### Tuning the in-plane stress of TiNiSi (Pnma) by biaxial strain in the (001) plane

The aim was to find the biaxial strain in the (001) plane at which the in-plane stress of TiNiSi (Pnma) came to 6.02 GPa, within 0.60 GPa. The runs used PET-OMAD-S in UPET 0.3.1. Only a fixed set of settings was available for the simulations: -2, -1, +1 and +2 %.

The first run, at +1 %, gave 3.05 GPa.

With the current value too low, the search drew on a basic fact: more stretching needs more tensile stress. Following it, the next run was made at +2 % and gave 5.84 GPa. That was close enough to 6.02 GPa, and the search ended after two runs.